Which of 15 crystals of space group Cmmm has a linear thermal expansion coefficient at 300 K of 13.0 ×10⁻⁶/K, within 0.4 ×10⁻⁶/K? The linear thermal expansion coefficient at 300 K is calculated for one candidate at a time. The calculations use PET-OMAD-S in UPET.

Earlier calculations give the formation energy of each candidate. The table lists them.

| candidate | formation energy (eV/atom) |
|---|---|
| NbWMo2 | −0.04 |
| TiMo3 | −0.06 |
| SrCaRu4P4 | −0.96 |
| WMo | 0.00 |
| VMo | −0.11 |
| AlMo | −0.12 |
| ScAlIn2N4 | −0.65 |
| TiMo | −0.09 |
| TiNbMo2 | −0.07 |
| SrCaPd4P4 | −0.91 |
| Li5Mg3 | −0.04 |
| NbAl | −0.27 |
| TaMo3 | −0.05 |
| ScAlGa2N4 | −0.93 |
| TiTaAl6 | −0.37 |

Earlier results for crystals of space group Cmmm show a trend. Those with a higher formation energy mostly have a smaller linear thermal expansion coefficient at 300 K. This guides the choice.

The first calculation is for VMo. It gives a linear thermal expansion coefficient at 300 K of 6.3 ×10⁻⁶/K.

Too low. The next candidate needs a lower formation energy. That is TiTaAl6, at −0.37 eV/atom. Its result is 11.9 ×10⁻⁶/K.

The result is below the target. A crystal with a lower formation energy is needed. ScAlIn2N4 has a formation energy of −0.65 eV/atom, and it gives 12.8 ×10⁻⁶/K.

The value lies within the tolerance. The crystal we wanted has been found.